### Finding the biaxial strain in the (001) plane that gives Na2PtH4 (I4/mmm) the minimum direct gap I want

To find the biaxial strain in the (001) plane at which Na2PtH4 (I4/mmm) has a minimum direct gap of 2.23 eV (within 0.01 eV), I ran a series of PBE calculations with GPAW. These calculations start from structures that had already been relaxed with PBEsol. Runs are only possible at -1, 0, +1 and +2 %, so the answer has to come from one of those settings.

The search begins at 0 %, which gives 2.15 eV. The result lies below the target, and a second run at +2 % is needed to see which way the value moves. It comes out at 2.23 eV. That meets the target within the tolerance, so we can stop here.